Goal: a minimum optical phonon frequency of 147.46 cm⁻¹, within 3.00 cm⁻¹. Candidates: 9 crystals of space group P4/mmm that contain rhodium. Method: r2SCAN in the unnamed plane-wave code, one candidate per run. The table below gives the volume per atom for each candidate. The values come from earlier calculations.

| candidate | volume per atom (Å³) |
|---|---|
| Al5RhMo2 | 14.824 |
| Ta2Al5Rh | 15.585 |
| Al2RhMo | 14.154 |
| Rh2WMo | 14.559 |
| NbCo2Rh | 12.670 |
| Al4Ni3Rh | 12.163 |
| NbNi2Rh | 12.907 |
| Al2PtRh | 13.810 |
| TiAl2Rh | 14.719 |

Among crystals of space group P4/mmm that contain rhodium, earlier results link volume per atom and minimum optical phonon frequency. A larger volume per atom mostly means a lower minimum optical phonon frequency. We pick candidates on that basis.

The first candidate is Ta2Al5Rh. Its minimum optical phonon frequency comes out as 85.34 cm⁻¹. The value is too low. A smaller volume per atom should help, so we try NbCo2Rh (12.670 Å³). It gives 158.44 cm⁻¹. A linear estimate from the last two results gives a volume per atom of about 13.108 Å³. The closest remaining candidate is NbNi2Rh (12.907 Å³). Its result is 147.11 cm⁻¹. This is the crystal we were looking for.